## ZnPbSe2 (R-3m): mean nearest-neighbour distance controlled by biaxial strain in the (0001) plane

The mean nearest-neighbour distance of ZnPbSe2 (R-3m) is to be brought to 2.7424 Å, within 0.0020 Å, by varying the biaxial strain in the (0001) plane. Each run is a revPBE+D3(BJ) calculation in CP2K. The accessible settings are limited to -3.6, -2.4, -1.2 and 0 %.

Starting at 0 %, the result is 2.7702 Å. −1.2 % is chosen next, because the value is too high and stretching a crystal usually moves its atoms apart. It gives 2.7565 Å. A straight line through the last two runs reaches the target at about −2.4 %. The nearest available setting is −2.4 %, which gives 2.7433 Å. The result is close enough to 2.7424 Å, and the search is complete after three runs.

Every run made so far is collected below, earliest first.

| strain (%) | mean nearest-neighbour distance (Å) |
|---|---|
| 0 | 2.7702 |
| −1.2 | 2.7565 |
| −2.4 | 2.7433 |